Finding a target elastic constant C11 among crystals of three elements

Goal: an elastic constant C11 of 356.9 GPa, within 10.0 GPa. Candidates: 8 crystals of three elements. Method: vdW-DF in SIESTA, one candidate per run. The table lists the formation energy for each candidate. These values come from earlier calculations.

\begin{tabular}{lr}
\hline
candidate & formation energy (eV/atom) \\
\hline
NaReO4 (I4\_1/amd) & -2.089 \\
LaZnAg (P-6m2) & -0.364 \\
Al2PN (P3m1) & -0.874 \\
TaZnO3 (cubic perovskite) & -2.264 \\
TaHgO3 (cubic perovskite) & -2.247 \\
MgTaO3 (cubic perovskite) & -2.553 \\
ZnSiN2 (R3m) & -0.630 \\
TaCdO3 (cubic perovskite) & -2.317 \\
\hline
\end{tabular}

Earlier results for crystals of three elements give a useful rule. A higher formation energy mostly comes with a lower elastic constant C11. So the formation energy guides the choice. The first candidate is TaHgO3. Its elastic constant C11 comes out at 346.5 GPa. Too low. We move to a lower formation energy and pick TaCdO3, whose formation energy is −2.317 eV/atom. This gives 348.5 GPa. This crystal meets the target of 356.9 GPa. The search ends after two runs.